Among 9 crystals of space group Pm-3m, the aim was to find one whose bulk modulus is 32.23 GPa, give or take 2.00 GPa. Each candidate was calculated in turn with r2SCAN, using GPAW 26.7.0. From earlier calculations, the mean nearest-neighbour distance of each candidate is as follows:

```json
[
  {"candidate": "Lu3TlC", "mean nearest-neighbour distance (Å)": 2.571},
  {"candidate": "LuB6", "mean nearest-neighbour distance (Å)": 1.809},
  {"candidate": "Na3LiBr4", "mean nearest-neighbour distance (Å)": 2.930},
  {"candidate": "Al4Te3S", "mean nearest-neighbour distance (Å)": 2.851},
  {"candidate": "Ca3AsI3", "mean nearest-neighbour distance (Å)": 3.117},
  {"candidate": "Li4BrCl3", "mean nearest-neighbour distance (Å)": 2.611},
  {"candidate": "Ca3AsBr3", "mean nearest-neighbour distance (Å)": 2.964},
  {"candidate": "Li3TlSe3", "mean nearest-neighbour distance (Å)": 2.778},
  {"candidate": "Ca3AsCl3", "mean nearest-neighbour distance (Å)": 2.875}
]
```

Among crystals of space group Pm-3m, a larger mean nearest-neighbour distance usually goes with a lower bulk modulus, at least in earlier results. That steered which candidates I picked.

The search began with Al4Te3S, giving 62.03 GPa. Since the result is above the target, I picked Ca3AsI3, whose mean nearest-neighbour distance is larger, at 3.117 Å. It came out at 32.90 GPa. This crystal fits the target, so no further candidates needed checking.